Here we look for a crystal with a maximum zone-centre phonon frequency without LO shift of 308 cm⁻¹, within 20 cm⁻¹, among 10 crystals of space group P3m1. One candidate at a time is calculated with PET-OMat-S using UPET. Before we start, let's look at the volume per atom of each candidate, as found in earlier calculations.

| candidate | volume per atom (Å³) |
|---|---|
| In2B2PN3 | 12.5 |
| NbGe2Pb2C | 23.6 |
| GaInAs2 | 26.8 |
| Mn2CdHgS4 | 24.4 |
| MoSnPbC | 21.6 |
| Cd2Hg2TeS3 | 28.9 |
| MgSnN2 | 14.5 |
| SrAlCdSi2 | 24.5 |
| MgBeCd2S4 | 22.4 |
| NbVC | 12.6 |

What do earlier results for crystals of space group P3m1 tell us? Mostly, a larger volume per atom goes together with a lower maximum zone-centre phonon frequency without LO shift, and we will let this guide the choice.

To start, we calculate GaInAs2 and obtain 229 cm⁻¹. This is too low, so a crystal with a smaller volume per atom is taken next: SrAlCdSi2, with 24.5 Å³. It gives 300 cm⁻¹. That value is close enough to the target of 308 cm⁻¹, and this crystal is the one the search was after. It took two runs.